# A search among arsenic-doped crystals for a given substitution energy

The search covers 12 arsenic-doped crystals, with a target substitution energy of 6.6 eV and a tolerance of 0.3 eV. The substitution energy of one candidate at a time is calculated with MACE-MPA-0 in MACE. Previously calculated values of change in volume per atom are as follows.

```
candidate	crystal structure	defect	change in volume (%)
Pb4SeS3	R-3m	As-doped, cell of 32 atoms	0.246
ZrHfTiN3	P3m1	As-doped, cell of 24 atoms	5.423
TiSi	Cmmm	As-doped, +0.8% biaxial strain in the (010) plane, cell of 32 atoms	2.759
KTaO3	cubic perovskite	As-doped, cell of 40 atoms	8.375
Mg4TeSe3	P-43m	As-doped, cell of 32 atoms	1.462
KZn2BBr2O3	R32	As-doped, cell of 36 atoms	0.971
Ge3C	R3m	As-doped, cell of 48 atoms	0.438
Ta2Si	Ibam	As-doped, −1% biaxial strain in the (100) plane, cell of 24 atoms	0.260
CaO	rock salt	As-doped, cell of 32 atoms	5.841
BaSrTi2O6	Pmm2	As-doped, cell of 30 atoms	9.442
TiP2O7	Pa-3	As-doped, cell of 40 atoms	0.775
Ti4BS2N	P-3m1	As-doped, cell of 32 atoms	3.704
```

The choice of candidates follows a trend seen in earlier results for arsenic-doped crystals, where a larger change in volume per atom mostly goes with a higher substitution energy.

For As-doped Ta2Si, the first candidate, the substitution energy comes out as 1.0 eV. The value lies below the target, so As-doped ZrHfTiN3, whose change in volume per atom is larger at 5.423 %, is calculated next. It gives 4.6 eV. The linear estimate from the last two results is a change in volume per atom of about 8.291 %. As-doped KTaO3, with 8.375 %, is the nearest remaining candidate. Its result is 7.7 eV. With the result too high, the search turns to a smaller change in volume per atom. As-doped CaO, with 5.841 %, gives 7.3 eV. The search ends without a match. From the results so far and the rule that guided the search, the wanted crystal should have a change in volume per atom between 5.423 % and 5.841 %, but none of the untried candidates lies in that interval. The closest result was that of As-doped CaO, at 7.3 eV.